# Finding the strain along [001] under uniaxial stress that gives Rh (fcc) a chosen mean nearest-neighbour distance

We look for the strain along [001] under uniaxial stress at which Rh (fcc) has a mean nearest-neighbour distance of 2.662 Å, within 0.001 Å, using HSE06 in the unnamed plane-wave code. Keep in mind that runs can be done only at -3, -2, -1 and 0 %.

We start at -2 % and obtain 2.654 Å. Our value is too low. It is known that stretching a crystal usually moves its atoms apart. Following that, we try -1 % and obtain 2.662 Å. That is close enough to the target of 2.662 Å, and the search stops.